Searching crystals that contain scandium for a target Debye temperature

Among 12 crystals that contain scandium, we look for one with a Debye temperature of 502 K within 10 K. LDA calculations in CP2K handle one candidate after the other. From earlier calculations, the volume per atom of every candidate is known:

| candidate | volume per atom (Å³) |
|---|---|
| CaScSiH (P-6m2) | 17.89 |
| ScGaIn2O6 (R3) | 11.45 |
| YSc2N3 (Immm) | 11.94 |
| ScInN2 (P4/mmm) | 11.69 |
| Sc3InB (Pm-3m) | 19.22 |
| YScP2O8 (I-4m2) | 10.84 |
| ScAl3N4 (P-43m) | 11.07 |
| ScN (zinc blende) | 13.85 |
| ScAlBi2O6 (P-6m2) | 13.42 |
| ScInN2 (R-3m) | 11.62 |
| ScN (P6_3/mmc) | 12.84 |
| Sc2InN3 (P-3m1) | 11.38 |

This trend holds for crystals that contain scandium in earlier results: as the volume per atom gets larger, the Debye temperature mostly gets lower. It guides which candidate comes next. The first candidate is ScN (P6_3/mmc), with a Debye temperature of 625 K. That is too high, so the next candidate has a larger volume per atom: ScN (zinc blende), at 13.85 Å³. It gives 503 K. This crystal meets the target, and the search ends.